### Matching a wanted effective electron mass within crystals of space group Cm

The task is to find, among 10 crystals of space group Cm, one with an effective electron mass of 0.583 mₑ (within 0.010 mₑ). Candidates are calculated one by one using WC in GPAW. The structures come from an earlier relaxation with PBEsol.

From earlier calculations, we already know the minimum direct gap of every candidate. The table lists them.

```
candidate	minimum direct gap (eV)
AlGaS3	1.28
Mg2ZnHg2Te5	0.64
Pb4Te2SeS	0.91
Al2GaIn2P5	1.61
Zn4Te2SeS	0.82
AlGaO3	3.28
Zn2SO	1.18
Al2InSb2As	0.53
SiGeSnN4	1.09
Al2GaSb2As	0.86
```

Among crystals of space group Cm, a larger minimum direct gap has mostly gone with a larger effective electron mass in earlier results. That guides the choice here.

For Pb4Te2SeS, the first candidate, the calculation gives 0.391 mₑ. Since the result is too low, we turn to AlGaS3, which has a larger minimum direct gap (1.28 eV). It gives 0.590 mₑ. This is the crystal we were looking for, so the search stops here.